## Target maximum atomic spin moment among films that contain nickel

The search covers 10 films that contain nickel and looks for a maximum atomic spin moment of 1.56 μB within 0.10 μB. Each candidate is calculated in turn with PBEsol in the unnamed code.

The table lists the density of states near the Fermi level for each candidate, taken from earlier calculations.

<table>
<tr><th>candidate</th><th>crystal structure</th><th>film</th><th>DOS within 0.2 eV of the Fermi level (states/eV per atom)</th></tr>
<tr><td>Fe2Co3Ni3(111)</td><td>–</td><td>8 Å, Co at the surface</td><td>0.995</td></tr>
<tr><td>FeCo3Ni3Pd2(11-20)</td><td>–</td><td>8 Å, Fe at the surface</td><td>1.164</td></tr>
<tr><td>Fe2Ni(100)</td><td>C2/m</td><td>6.1 Å</td><td>0.906</td></tr>
<tr><td>Ni3Pd(110)</td><td>Pmmm</td><td>4.1 Å</td><td>1.896</td></tr>
<tr><td>CrNi3(100)</td><td>I4/mmm</td><td>3.5 Å</td><td>1.436</td></tr>
<tr><td>MnGaNi2(100)</td><td>–</td><td>8 Å, Mn at the surface</td><td>0.753</td></tr>
<tr><td>Fe3CoNi3(100)</td><td>Imm2</td><td>3.7 Å</td><td>1.229</td></tr>
<tr><td>Mn2Ni5W3(110)</td><td>–</td><td>9 Å, Mn at the surface</td><td>0.974</td></tr>
<tr><td>FeCo8Ni3(10-10)</td><td>P-31m</td><td>7.4 Å</td><td>1.185</td></tr>
<tr><td>NiPd(110)</td><td>–</td><td>8 Å, Ni at the surface</td><td>1.668</td></tr>
</table>

Earlier results for films that contain nickel indicate that those with a higher density of states near the Fermi level mostly have a smaller maximum atomic spin moment, and the search uses this.

The first candidate is Ni3Pd(110), with a maximum atomic spin moment of 0.80 μB. Too low. A candidate with a lower density of states near the Fermi level is next, NiPd(110) (1.668 states/eV per atom), which gives 0.88 μB. Since the value is too low, the next candidate is CrNi3(100), whose density of states near the Fermi level is lower (1.436 states/eV per atom). Result: 2.39 μB. The search ended without a match. Based on the results so far and the search rule, the wanted crystal should have a density of states near the Fermi level between 1.436 states/eV per atom and 1.668 states/eV per atom, but no untried candidate falls in that range. The closest result was that of NiPd(110), at 0.88 μB.